**Picking a crystal by its effective electron mass from crystals of three elements**

Among 14 crystals of three elements, we want one whose effective electron mass comes to 0.439 mₑ, within 0.030 mₑ. The calculations use PBE+D4 in VASP, one candidate at a time.

Earlier calculations give us the band gap of every candidate, listed here:

```
candidate         structure  band gap (eV)
Ba2ZnN2              I4/mmm            0.5
KAgI2                 P-3m1            2.3
Ba4TeSe3              Pm-3m            1.8
Zn2BrCl3               P3m1            3.2
GaInS2                  R3m            0.9
AlInAs2               P-4m2            0.7
Ca2BrCl3               P3m1            5.0
RbCdF3     cubic perovskite            3.1
CaCdBr4                P2/m            3.0
Cd2BrCl3               P3m1            2.9
Li2MgO2               P-3m1            5.0
CsCdF3     cubic perovskite            3.3
Ga3InS4                P3m1            1.3
LaAlO3     cubic perovskite            3.5
```

To choose well, we use what earlier results show for crystals of three elements, namely that a larger band gap mostly comes with a larger effective electron mass.

For LaAlO3, the first one we try, the effective electron mass is 0.561 mₑ. Since the result is too high, the next candidate should have a smaller band gap. We take Cd2BrCl3 (2.9 eV) and get 0.347 mₑ. If we draw a straight line through the last two results, the target falls at a band gap of about 3.2 eV. The closest remaining candidate is Zn2BrCl3 (3.2 eV), which gives 0.347 mₑ. We are below the target, which points to a larger band gap. The next candidate is CsCdF3, with a band gap of 3.3 eV, and it gives 0.409 mₑ. We have found our crystal, so the search is finished.